The aim was to find the pressure at which the band gap of Zr3HfO8 (C2/m) reached 3.90 eV, within 0.01 eV. Each run was an rSCAN calculation in Quantum ESPRESSO 7.5. All crystal structures came from an earlier relaxation with r2SCAN. The calculations could be set up only at the following settings: 0, 4, 8 and 16 GPa.

The search began at 4 GPa, which gave 3.94 eV.

The result lay above the target, and a second point was needed to find the direction. At 16 GPa the value was 4.05 eV.

A straight line through the last two runs reached the target at about -0.4 GPa. The nearest available setting was 0 GPa, which gave 3.90 eV.

This met the target within the tolerance. In all, three runs were made.